The question is what share of Ce replaced by Zr brings the maximum atomic spin moment of CeAs (rock salt) to 0.494 μB, give or take 0.006 μB. It is settled by PBEsol calculations in the unnamed code. The available settings are 0, 6.25, 12.5 and 25 %, and no others.

Starting at 12.5 %, the value comes out at 0.477 μB. Too low. The direction is not yet known, so a second run is made at 25 %. It gives 0.405 μB. This went the wrong way, so 6.25 % is tried instead. It gives 0.492 μB. This is close enough, and the search ends.

Each run is listed below in the order it was done.

```
share replaced (%)  max. spin moment of an atom (μB)
12.5                                           0.477
25                                             0.405
6.25                                           0.492
```